## Search for the strain along [001] under uniaxial stress that gives SiGe9Sn2 (Cm) a target volume per atom

At which strain along [001] under uniaxial stress does SiGe9Sn2 (Cm) have a volume per atom of 25.259 Å³? A deviation of up to 0.009 Å³ is accepted. The search uses SevenNet-l3i5 calculations run in SevenNet. No runs can be made at settings other than -0.75, 0, +0.75 and +1.5 %.

At +0.75 %, the first run gives 25.199 Å³.

The current value is too low. It is known that stretching a crystal usually gives it more volume. The next setting is chosen on that basis. The run uses +1.5 %. It gives 25.262 Å³.

The condition is fulfilled. No further runs are needed.